Which of the 12 sheets that contain selenium has a minimum direct gap of 1.25 eV, to within 0.05 eV? Calculations with LDA in the unnamed code answer this, taking one candidate at a time. Known mean nearest-neighbour distance of the candidates (earlier calculations):

```
candidate                      form  mean nearest-neighbour distance (Å)
GaInSeS                    2 layers                               2.4682
P2Te2Se                single layer                               2.6695
BiSbSe3                single layer                               2.8250
HfSe2       turned 180°, Se over Se                               2.6348
WSe2                   single layer                               2.5074
Y2Te2Se                single layer                               2.9258
Pt3Se4S2               single layer                               2.4231
ZnSnSe2                    2 layers                               2.5231
Sc3BiTe5Se                 2 layers                               2.7795
Sb4Te4SeS                  2 layers                               2.8134
WSeS                   single layer                               2.4280
Bi2Te2Se               single layer                               3.0134
```

The choice is guided by earlier results for sheets that contain selenium, in which a larger mean nearest-neighbour distance was mostly accompanied by a smaller minimum direct gap.

Starting with P2Te2Se, the calculated minimum direct gap is 0.65 eV. Too low. Next: Pt3Se4S2, with a smaller mean nearest-neighbour distance (2.4231 Å). Result: 1.61 eV. A linear estimate gives about 2.5155 Å for the mean nearest-neighbour distance required. Among the candidates not yet calculated, ZnSnSe2 is closest at 2.5231 Å. Its result is 0.77 eV. From a straight line through the two latest results, the mean nearest-neighbour distance sought is about 2.4660 Å, so GaInSeS, whose mean nearest-neighbour distance of 2.4682 Å is nearest among those remaining, is calculated next. It gives 1.29 eV. With this result the crystal matches the target of 1.25 eV within the tolerance, and the search stops.